## Selection by band gap within a set of crystals that contain zirconium

This search covers 8 crystals that contain zirconium. The target is a band gap of 4.70 eV, within 0.10 eV. PBE calculations in CP2K 2026.2 are run for one candidate at a time. The atomic positions and cell shapes were taken from a prior r2SCAN relaxation.

Below, the candidates are listed with their known mean atomic mass.

```
candidate    structure  mean atomic mass (u)
Sr4ZrTi3O12       Pmmm                    39
Zr2Ru3MoSi3       Amm2                    74
ZrTaVSi6            P2                    55
ZrHfV2Si4         Pmm2                    60
SrZrAl2O6       P4/mmm                    33
ZrSiO4            P321                    31
Ca2ZrTiO6       P4/mmm                    32
ZrTeH2O6           R-3                    32
```

Among crystals that contain zirconium, a higher mean atomic mass mostly goes with a smaller band gap. The search uses this rule to choose the next candidate.

1. The calculation for SrZrAl2O6 comes first. It yields 1.80 eV.
2. The result falls short of the target. So we choose Ca2ZrTiO6, whose mean atomic mass is lower at 32 u. Its result is 1.67 eV.
3. The result for Ca2ZrTiO6 runs against the rule. Clearly mean atomic mass is not the only factor. To bring the value up toward the target, a lower mean atomic mass was tried: ZrSiO4, at 31 u, which gave 4.64 eV.

This crystal meets the requirement. The search ends after three runs.